**Search for the biaxial strain in the (0001) plane that gives GaAs (wurtzite) the wanted density**

The aim is to find the biaxial strain in the (0001) plane at which GaAs (wurtzite) has a density of 5.489 g/cm³ (within 0.010 g/cm³), using Tersoff calculations carried out with LAMMPS. Runs are restricted to -2.4, -1.2, 0 and +1.2 %.

At 0 %, the initial value is 5.319 g/cm³. So far the result is too low, and stretching a crystal usually lowers its density. The search therefore moves to -1.2 %, where the value is 5.400 g/cm³. A straight line through the last two runs reaches the target at about -2.5 %. The nearest available setting is -2.4 %, which gives 5.483 g/cm³. With this value inside the tolerance, the search is complete.